The question: which of 9 crystals of space group I4/mmm that contain oxygen has a mean nearest-neighbour distance of 2.15 Å, within 0.02 Å? The mean nearest-neighbour distance is calculated with MACE-MPA-0 in MACE 0.3.16, for one candidate at a time. The mean atomic mass of each candidate is known in advance. Here it is.

| candidate | mean atomic mass (u) |
|---|---|
| SiO2 | 20.0 |
| La2AsO2 | 76.9 |
| Ba2La2CuO6 | 64.7 |
| La2SbO2 | 86.3 |
| La2BiO2 | 103.8 |
| Mg2InPO2 | 37.7 |
| Dy2TeO2 | 96.9 |
| Bi2TeO2 | 115.5 |
| CaLi2Ta2O7 | 44.0 |

For crystals of space group I4/mmm that contain oxygen, earlier results link mean atomic mass and mean nearest-neighbour distance. Where the mean atomic mass is higher, the mean nearest-neighbour distance is mostly larger too. That steers the search.

1. La2AsO2 comes first. Its mean nearest-neighbour distance is 2.56 Å.
2. Too high. The next candidate should have a lower mean atomic mass. We take Mg2InPO2 (37.7 u), which gives 2.20 Å.
3. A lower mean atomic mass should bring the value down. So we try SiO2, at 20.0 u. The result is 1.62 Å.

After three runs, the search stops without finding the crystal. The results and the guiding rule point to a mean atomic mass between 20.0 u and 37.7 u. No candidate left untried lies in that interval. The nearest was Mg2InPO2, with 2.20 Å.